# CaCN2 (R-3m): setting the maximum zone-centre phonon frequency without LO shift by means of biaxial strain in the (0001) plane

At which biaxial strain in the (0001) plane does CaCN2 (R-3m) attain a maximum zone-centre phonon frequency without LO shift of 2064.8 cm⁻¹, within a tolerance of 1.0 cm⁻¹? Calculations with PBEsol in VASP are used to answer this. Runs can be carried out at -0.75, 0, +0.75 and +1.5 % only.

The first run, at 0 %, gives 2073.6 cm⁻¹. Being above the target, this result calls for a second run to show the direction of change. At -0.75 %, the value is 2079.3 cm⁻¹. A straight line through the last two runs reaches the target at about +1.16 %. The nearest available setting is +1.5 %, which gives 2062.5 cm⁻¹. Since the results at 0 % and +1.5 % bracket the target, a run at the intermediate setting +0.75 % follows, yielding 2068.0 cm⁻¹. Since +0.75 % and +1.5 % are neighbours and their results fall on either side of 2064.8 cm⁻¹ without meeting the tolerance, no further setting remains to be tried. Of the two, +1.5 % comes closest, with 2062.5 cm⁻¹. Interpolating linearly gives an estimate of about +1.19 %.